The search covers 13 crystals that contain tin. For each candidate, UPET calculates the bulk modulus with PET-OMat-S. The target is 44.8 GPa, with a tolerance of 3.0 GPa. Earlier calculations provide the starting data. The table lists the volume per atom for each candidate.

```
candidate	volume per atom (Å³)
SnC3 (P-4m2)	10.39
LiPd2Sn (Heusler)	16.00
CdSnPbS3 (P3m1)	24.23
CoAgSn (I4/mmm)	17.21
ZrHfSn (P-62m)	22.79
Ni2HgSn (P6mm)	17.58
Ca6SnBiN2 (Fm-3m)	23.64
GdCo2GeSn (I4mm)	18.02
SrSi2Sn2 (P-3m1)	27.11
SnC (zinc blende)	16.41
LiAlSn2P4 (I-4)	23.39
NiAuSn (I4/mmm)	17.86
Mg8SiGe2Sn (I4/mmm)	22.88
```

The choice of candidates is guided by earlier results for crystals that contain tin. In these, the bulk modulus is mostly lower when the volume per atom is larger.

The search starts with NiAuSn. The result is 102.5 GPa. This result is too high. The next candidate therefore has a larger volume per atom. It is Ca6SnBiN2, with a volume per atom of 23.64 Å³. Its result is 55.5 GPa. A linear estimate from the last two results points to a volume per atom of about 24.96 Å³. The closest remaining candidate is CdSnPbS3, with 24.23 Å³. Its result is 57.3 GPa. For CdSnPbS3, the value went the wrong way. The volume per atom alone does not determine the result. The search goes on. Since the value is too high, the next crystal needs a larger volume per atom. SrSi2Sn2 has a volume per atom of 27.11 Å³. Its calculated value is 42.1 GPa. The target of 44.8 GPa is met by this crystal. The search stops after four runs.